### Finding a crystal with a target mean nearest-neighbour distance among crystals that contain silicon

Goal: find, among 9 crystals that contain silicon, one with a mean nearest-neighbour distance of 2.4703 Å (±0.0300 Å). Each candidate is calculated in turn with HSE06 in VASP 6.6.1. For all candidates the mean atomic mass is known already:

| candidate | mean atomic mass (u) |
|---|---|
| Zn2Cu4SiGeS8 (C2) | 46 |
| ZnCdSi2As4 (I-4) | 67 |
| SiSn3O8 (P3m1) | 43 |
| CdCu2SiTe4 (I-42m) | 97 |
| TiPtSi (Pnma) | 90 |
| CuSiSbS (R3m) | 61 |
| Nb2Co2SiGe (P-4m2) | 67 |
| CdCu2SiTe4 (Aem2) | 97 |
| Hf2SiGeO8 (I-4m2) | 49 |

For crystals that contain silicon, previous calculations show mean atomic mass and mean nearest-neighbour distance mostly rising together: a higher mean atomic mass, a larger mean nearest-neighbour distance. The choice follows from that.

Nb2Co2SiGe goes first and gives a mean nearest-neighbour distance of 2.4189 Å.

Too low. A higher mean atomic mass should help, so the next candidate is CdCu2SiTe4 (I-42m), with a mean atomic mass of 97 u. It gives 2.5918 Å.

Too high. A lower mean atomic mass should help, so TiPtSi (90 u) comes next and yields 2.4591 Å.

This crystal fits, so the search stops.